**Screening crystals of three elements by effective electron mass**

For 10 crystals of three elements, an effective electron mass of 1.58 mₑ is sought, within 0.03 mₑ. One candidate at a time is calculated, using LDA in GPAW. Relaxation of the structures was done beforehand, with PBE.

The band gap of each candidate is known from earlier calculations. The values are listed below.

```
candidate	band gap (eV)
ScInN2 (P3m1)	0.820
TaGaO4 (Cmc2_1)	2.303
ZrSiC2 (P6_3mc)	0.783
AlCuS2 (I-42d)	1.464
Sc3AlO6 (Cm)	3.582
Ti2Si3C5 (P3m1)	1.015
Ga8As3P5 (Pm)	0.762
AlBiO3 (R3c)	2.757
Al3SbAs2 (P3m1)	0.380
GaInO3 (R3c)	1.380
```

It has been found for crystals of three elements that, where the band gap is larger, the effective electron mass is mostly larger as well. This guides the search. A first calculation is made for Al3SbAs2. It gives 0.08 mₑ. Too low a value is found. Next comes Sc3AlO6, whose band gap is larger, at 3.582 eV. The result is 1.57 mₑ. The target of 1.58 mₑ is met by this crystal. The search stops here.